Controlling the volume per atom of Cd4Hg4SeS7 (Pm) with the biaxial strain in the (001) plane: a worked exercise

The task is to find the biaxial strain in the (001) plane that brings the volume per atom of Cd4Hg4SeS7 (Pm) to 27.27 Å³, within 0.02 Å³. Each run is a calculation with SevenNet-0 in SevenNet 0.13.0. Only the settings -0.5, 0, +0.5 and +1 % are available for the calculations.

Start with a run at -0.5 %. This gives 27.03 Å³. The value so far is too low. We know that stretching a crystal usually gives it more volume. This tells us which side to search. The next setting is +0.5 %, and it gives 27.26 Å³. That is close enough to 27.27 Å³. No further run is needed.